**Sifting through crystals that contain germanium in pursuit of a given band gap**

We look for a crystal with a band gap of 1.2 eV, within 0.1 eV, among 8 crystals that contain germanium, calculating one candidate after another with PBEsol in VASP 6.6.1.

Here are the candidates alongside their mean nearest-neighbour distance, as found in earlier calculations.

| candidate | structure | mean nearest-neighbour distance (Å) |
|---|---|---|
| Zn2NiAuGe2 | R3m | 2.42 |
| Si12Ge3Sn | R3m | 2.38 |
| YGe3H3O6 | R3m | 1.42 |
| MgGeO2 | Pnma | 1.91 |
| Ni4Pt3SiGe3 | P3m1 | 2.42 |
| LaFe2Ge2 | I4/mmm | 2.50 |
| Li4Hf2SiGeO10 | P-4m2 | 1.83 |
| HfSi2Ge3Sn2O16 | Pmm2 | 1.86 |

Previous results for crystals that contain germanium suggest a useful rule: where the mean nearest-neighbour distance is larger, the band gap is mostly smaller. The search makes use of this. For Ni4Pt3SiGe3, the first crystal calculated, the band gap is 0.0 eV. That is too low, so the next candidate should have a smaller mean nearest-neighbour distance: MgGeO2, with 1.91 Å. It gives 1.1 eV. This is the crystal being sought, so the search ends here.